Problem: at which strain along [110] under uniaxial stress does the maximum zone-centre phonon frequency without LO shift of MgO (rock salt) reach 400.10 cm⁻¹, within 2.00 cm⁻¹? Calculations with rigid-ion Morse in LAMMPS answer this. The calculations are restricted to the settings -2.25, -1.5, -0.75 and 0 %.

A first calculation at -0.75 % returns 379.14 cm⁻¹. Since the value is below the target and one run gives no direction, the next run is at 0 %. The result is 368.29 cm⁻¹. A straight line through the last two runs reaches the target at about -2.20 %. The nearest available setting is -2.25 %, which gives 401.25 cm⁻¹. The tolerance is met, so no further run is needed.